For LiCl (rock salt), we look for the share of Cl replaced by Br at which the band gap comes to 5.60 eV, allowing a deviation of 0.07 eV. Each run uses TPSS in Quantum ESPRESSO. All geometries come from an earlier relaxation with PBEsol. Calculations are available only at the following settings: 0, 25, 50, 75 and 100 %.

Starting at 25 %, the calculation yields 6.31 eV. Because the result is too high and one run gives no direction, we add a run at 0 %, which yields 6.76 eV. Drawing a straight line through the last two points gives an estimate of about 64 %. We run the nearest setting, 75 %, and get 5.61 eV. We have reached the target of 5.60 eV within the tolerance, so we stop.